### Finding a target lattice parameter a for VCoSi (half-Heusler) by varying the share of V replaced by Mo

Our question is simple to state: what share of V replaced by Mo brings the lattice parameter a of VCoSi (half-Heusler) to 5.417 Å, to within 0.006 Å? Calculations with PBE in VASP 6.6.1 will tell us. Runs are available at 0, 25, 50, 75 and 100 % and at no other settings.

The first run, at 75 %, gives 5.517 Å.

Since the value is too high and one run gives no direction, we probe at 100 %. This gives 5.547 Å.

The last step went the wrong way, so we go to the other side, to 50 %. This gives 5.483 Å.

The last step went the right way but not far enough, so we go further, to 25 %. This gives 5.450 Å.

We moved in the right direction, just not far enough. At 0 % we get 5.417 Å.

This result is close enough to the target, so the search stops after five runs.

Below is the full list of runs from the steps above, kept in the order in which they were made.

| share replaced (%) | a (Å) |
|---|---|
| 75 | 5.517 |
| 100 | 5.547 |
| 50 | 5.483 |
| 25 | 5.450 |
| 0 | 5.417 |